**Search over biaxial strain in the (0001) plane for a target band gap of AlGa4As3P2 (R3m)**

The aim was to find the biaxial strain in the (0001) plane at which the band gap of AlGa4As3P2 (R3m) reached 0.92 eV, within 0.01 eV. This was answered with PBE+D4 calculations in CP2K 2026.2. The set of settings was fixed in advance at -2.25, -1.5, -0.75 and 0 %, so runs could be made at these values only.

The first run, at 0 %, gave 0.82 eV. With the first run already at the end of the available settings and its result too low, only one side was left to search. The run at -0.75 % followed and gave 0.91 eV. With this the target was reached within the tolerance. The search took two runs in total.